Which of 15 crystals of space group P2/m has a volume per atom of 18.914 Å³, to within 0.300 Å³? The volume per atom is obtained candidate by candidate from PBE calculations in VASP.

The candidates and their previously known mean atomic mass are as follows.

\begin{tabular}{lr}
\hline
candidate & mean atomic mass (u) \\
\hline
RuMo7 & 97 \\
Li2ScNbS4 & 35 \\
MgZnB4C4 & 18 \\
LiNi2AgO4 & 37 \\
ZnCu7 & 64 \\
BaSnF6 & 46 \\
Hf4Si3Ge & 109 \\
MgCdB4C4 & 23 \\
CaIn2C2 & 59 \\
Sc6AlInN8 & 33 \\
Co3PtTe4 & 110 \\
AlCu2Pt & 87 \\
TiTaC2 & 63 \\
FeCoNi & 58 \\
Nb3VO8 & 38 \\
\hline
\end{tabular}

Earlier results for crystals of space group P2/m show that those with a higher mean atomic mass mostly have a larger volume per atom. This trend guides the choice of candidates.

For the first candidate, TiTaC2, the calculation gives 10.738 Å³. This is too low, so a crystal with a higher mean atomic mass is taken next: Co3PtTe4, whose mean atomic mass is 110 u. It gives 18.873 Å³. With its result inside the tolerance, this crystal is the one sought, and no further candidates are examined.